This search finds the biaxial strain in the (0001) plane that brings the maximum zone-centre phonon frequency without LO shift of SiC (P6_3mc) to 907 cm⁻¹, with a tolerance of 2 cm⁻¹. All runs were done with PBE in VASP 6.6.1. Keep in mind that the calculations are available at -1.2, 0, +1.2 and +2.4 % and at no other settings.

A first calculation at 0 % returns 894 cm⁻¹. The value is below the target. With only one point we cannot tell the direction, so we try +1.2 %, which gives 883 cm⁻¹.

Fitting a straight line to the last two runs gives about -1.4 %. The nearest available setting, -1.2 %, yields 906 cm⁻¹. That meets the target within the tolerance, which ends the search after three runs.